### Finding the share of Ti replaced by W that gives Ti3Se5S (single layer) a chosen lattice parameter b

The aim is to find the share of Ti replaced by W that brings the lattice parameter b of Ti3Se5S (single layer) to 17.3435 Å, to within 0.0700 Å. Calculations use PET-OMAD-S in UPET 0.3.1. The available settings are 0, 33.3, 66.7 and 100 %, and runs are limited to these.

The first run, at 0 %, gives 17.6570 Å. Because the first run already sat at one end of the range and came out too high, the search can only move to one side. With 33.3 %, the result is 17.5242 Å. Linearly, the last two runs point to about 79 %. Running at 66.7 %, the nearest available, yields 17.1752 Å. Since 17.3435 Å falls between the results for the neighbouring settings 33.3 % and 66.7 %, and neither is within the tolerance, the search stops here. The nearer result is that of 66.7 %, 17.1752 Å. A straight line between the two reaches the target at roughly 51 %.